**Tuning the minimum direct gap of Ti3SnPb2O9 (P4/mmm) by pressure**

To find the pressure at which the minimum direct gap of Ti3SnPb2O9 (P4/mmm) comes to 1.360 eV within 0.004 eV, we ran PBE calculations in VASP. Runs were only possible at 0, 2, 4 and 8 GPa.

We started at 0 GPa, which gave 1.378 eV. After the first run at the end of the range gave too high a value, the only settings left were on one side of it. We ran 4 GPa next. The result was 1.337 eV. The last two runs, joined by a straight line, pointed to about 1.8 GPa. The next run was at 2 GPa, the nearest available setting, and gave 1.357 eV. That result met the target of 1.360 eV, and no further runs were made.